The candidates are 10 films that contain oxygen, and the target is an ionisation energy of 4.501 eV, within 0.100 eV. Calculations with PBE in VASP treat them one at a time.

For each candidate, the mean nearest-neighbour distance is known from earlier calculations and appears in the following table.

```
candidate	crystal structure	film	mean nearest-neighbour distance (Å)
TaAlO4(110)	I4_1md	6.9 Å	1.883
GaPO4(100)	I-4	7.5 Å	1.596
LaLuO3(11-20)	P3m1	3.8 Å	2.145
ZrHfO4(010)	P2_1/m	7.2 Å	2.021
AlGa2InO6(100)	–	12 Å, In at the surface	1.885
YTaO4(001)	P2_1/c	11.3 Å	1.979
Mg3ZnO4(100)	I4/mmm	4.3 Å	2.121
CaMg2ZnO4(001)	–	9 Å, Ca at the surface	2.103
In2O3(0001)	R-3c	7.4 Å	2.090
BiSbO4(010)	Cmmm	3.7 Å	2.107
```

Earlier results for films that contain oxygen show that those with a larger mean nearest-neighbour distance mostly have a lower ionisation energy, and this guides the choice of candidates.

Calculation starts with Mg3ZnO4(100), whose ionisation energy comes out at 4.916 eV. A value that is too high calls for a larger mean nearest-neighbour distance, so LaLuO3(11-20), whose mean nearest-neighbour distance is 2.145 Å, is calculated next, giving 4.571 eV. With this result the crystal sought is found, and no further candidates are examined.